The question was which of 11 crystals that contain sodium had a density of 16.2 g/cm³, within 0.2 g/cm³. We calculated the density one candidate at a time, with PBE in VASP.

The mean atomic mass was already known for every candidate. It is listed below.

```
candidate	mean atomic mass (u)
NaTaO3 (P4/mbm)	50.4
NaYC (P4/nmm)	41.3
NaLi2 (P-6m2)	12.3
Na2Ca2Se3 (R-3m)	51.9
Na3S2 (P-3m1)	26.6
NaRuS3 (P4mm)	44.0
NaC2 (Pmmn)	15.7
NaAu (P6/mmm)	110.0
NaB4 (P-6m2)	13.2
NaAu7 (Fm-3m)	175.2
Na3CuBi (Pm-3m)	68.3
```

Earlier results for crystals that contain sodium showed a pattern. Those with a higher mean atomic mass mostly had a higher density. This guided the choice.

1. NaB4 was calculated first. The density was 1.3 g/cm³.
2. Too low. The next candidate needed a higher mean atomic mass. NaAu7 had 175.2 u and gave 16.1 g/cm³.

This was the crystal we were looking for. The search stopped.